# A target minimum direct gap among crystals that contain sulfur

Which of 9 crystals that contain sulfur has a minimum direct gap of 3.574 eV, within 0.070 eV? We calculate the minimum direct gap one candidate at a time with r2SCANh in the unnamed plane-wave code. These calculations start from structures that had already been relaxed with PBEsol.

Here are the candidates with their known mean atomic masses:

| candidate | mean atomic mass (u) |
|---|---|
| Zr2Pb3S7 (I4/mmm) | 85.7 |
| Be4HgSe4S (Imm2) | 58.5 |
| Mg3Zn2S5 (I4/mmm) | 36.4 |
| KY2CuS4 (Cmcm) | 51.1 |
| MgBe4Se4S (Imm2) | 40.8 |
| SrZrSO2 (P4/mmm) | 48.6 |
| Be4PbSe4S (Imm2) | 59.1 |
| Be3CdSeS3 (R3m) | 39.3 |
| CsY2CuS4 (Cmcm) | 62.8 |

Earlier results for crystals that contain sulfur show that those with a higher mean atomic mass mostly have a smaller minimum direct gap. We use this to guide the choice. We start with Zr2Pb3S7. Its minimum direct gap comes out as 1.818 eV. That's too low, so next is a crystal with a lower mean atomic mass: SrZrSO2, at 48.6 u. It gives 3.582 eV. That matches the target within the tolerance. This crystal is the one we were looking for.